**Tuning the density of GeO2 (rutile) by biaxial strain in the (100) plane**

I look for the biaxial strain in the (100) plane that gives GeO2 (rutile) a density of 5.90 g/cm³, within 0.01 g/cm³. Method: PW91, run in VASP. I have no settings other than -0.75, 0, +0.75 and +1.5 % to work with.

At 0 % the result is 5.87 g/cm³. So far the result is too low. I know that stretching a crystal usually lowers its density. That points to -0.75 %, and there I got 5.90 g/cm³. That is within the tolerance, so I stop here.